Using PBEsol in VASP, I searched for the share of Se replaced by Te that gives PbSe (single layer) a mean nearest-neighbour distance of 2.9361 Å, within 0.0100 Å. Runs were possible only at 0, 25, 50, 75 and 100 %, so the answer is limited to these settings.

I start at 50 %, which gives 2.8950 Å.

Too low so far. Since a single run does not fix the direction, I run at 75 % as well and get 2.9423 Å. This is within the tolerance, so I stopped after two runs.